Finding the biaxial strain in the (001) plane that gives MgZr2O5 (Cmcm) a target minimum direct gap

The aim is to find the biaxial strain in the (001) plane at which MgZr2O5 (Cmcm) has a minimum direct gap of 4.466 eV (tolerance 0.006 eV). Calculations were run with PBEsol in VASP 6.6.1. The available settings are limited to -1.5, -0.75, 0, +0.75 and +1.5 %.

A first calculation at 0 % returns 4.422 eV. Too low so far. To establish the direction, a second point is taken at +1.5 %, which yields 4.337 eV. A straight line through the last two runs reaches the target at about −0.78 %. The nearest available setting is −0.75 %, which gives 4.443 eV. Drawing a straight line through the last two results puts the target near −1.24 %. At −1.5 %, the nearest setting available, the value is 4.462 eV. That lies close enough to 4.466 eV, and the search stops after four runs.